Search among crystals of four elements for a given formation energy

The 13 candidates are crystals of four elements, and the aim is a formation energy of −2.8742 eV/atom within 0.1000 eV/atom. Calculations use r2SCAN in the unnamed plane-wave code, one candidate per run.

Known volume per atom of the candidates, from previous calculations:

| candidate | volume per atom (Å³) |
|---|---|
| Co2Ni2SiGe3 (P1) | 12.708 |
| Li2TaNbO6 (C2) | 12.020 |
| ScGa2InS6 (Imm2) | 21.528 |
| TaNbSb2O10 (Pm) | 13.700 |
| Zn2Cd3Te3S2 (R3m) | 28.534 |
| AlInAuAs3 (Cm) | 25.086 |
| Al2Ga3InP6 (C2) | 21.197 |
| Ba2TaAsO6 (Fm-3m) | 14.264 |
| Ti2NbWSi4 (Pmm2) | 15.119 |
| BaNaTi2O6 (P4/mmm) | 12.172 |
| BaZrAl2O6 (R32) | 10.847 |
| In4SbAsP2 (Amm2) | 28.688 |
| Ga2In2Sb3As (R3m) | 30.488 |

Previous results for crystals of four elements indicate that a larger volume per atom mostly comes with a higher formation energy. Candidates were chosen with this in mind.

For TaNbSb2O10, taken first, the formation energy is −2.1640 eV/atom.

The result is too high, so a crystal with a smaller volume per atom is taken next: Li2TaNbO6, with 12.020 Å³. It gives −2.8062 eV/atom.

The target of −2.8742 eV/atom is met by this crystal. The search is complete after two runs.